# Which of the crystals that contain selenium has the wanted density

Which of 12 crystals that contain selenium has a density of 5.118 g/cm³, within 0.100 g/cm³? We calculate the density for one candidate at a time with CHGNet 0.3.0 in the chgnet package.

Each candidate's mean atomic mass is already available. The table lists it.

```
candidate  structure  mean atomic mass (u)
NaCuSe        P4/nmm                  55.2
ZnHgSeS         P3m1                  94.3
ZrTiSe4       P4/nbm                  75.8
Pb2SeS        P4/nmm                 131.4
La2SeO2        P-3m1                  77.8
Lu2SeO2        P-3m1                  92.2
Pb2TeSe       P4/mmm                 155.2
SrGa2Se4        Cccm                  77.6
CuRh2Se4      spinel                  83.6
Cr2CdSe4      spinel                  76.0
GaCuSe2        I-42d                  72.8
CuSeO4          Cmcm                  34.4
```

Earlier results for crystals that contain selenium show that those with a higher mean atomic mass mostly have a higher density. This guides the choice of the next candidate.

First we calculate Cr2CdSe4: the density is 5.511 g/cm³.

The value is too high. GaCuSe2, with a lower mean atomic mass of 72.8 u, comes next and gives 5.364 g/cm³.

We need a lower value and therefore a lower mean atomic mass. The next candidate, NaCuSe (55.2 u), yields 4.779 g/cm³.

The search ends without a match. Based on the results so far and the search rule, the wanted crystal should have a mean atomic mass between 55.2 u and 72.8 u, but none of the untried candidates falls in that range. The closest result came from GaCuSe2, with 5.364 g/cm³.